Which of 13 crystals that contain tantalum has a formation energy of −0.9730 eV/atom, to within 0.1000 eV/atom? To answer this, the formation energy is calculated candidate by candidate with PBE, using VASP 6.6.1. For each candidate, the mean nearest-neighbour distance is already known from previous calculations, as the table shows.

```
candidate,structure,mean nearest-neighbour distance (Å)
TaPbO3,cubic perovskite,2.212
Zr2TiTaSi4,Pm,2.548
Ti2TaRu3,P4/mmm,2.684
LuScTa2Se8,Cm,2.526
KTaO3,R3m,2.148
Ta6AlSiC4,P-6m2,2.297
ZrTaGe2,Pmmm,2.714
TaNbAl2O8,P2,1.911
Ta2WN3,P-6,2.082
Ta3Nb4N7,I4mm,2.190
Ta2PIN2,Pc,2.247
TaNb3P4,P3m1,2.417
TaVSiGe,Pmmm,2.550
```

The choice of candidate follows a trend seen in earlier results for crystals that contain tantalum: where the mean nearest-neighbour distance is larger, the formation energy is mostly higher as well.

The calculation for Zr2TiTaSi4, the first candidate, yields −0.7634 eV/atom.

The result is above the target, so we continue with LuScTa2Se8, a candidate with a smaller mean nearest-neighbour distance (2.526 Å), and obtain −0.9266 eV/atom.

Since the value falls inside the tolerance, the search ends here with this crystal as the one sought.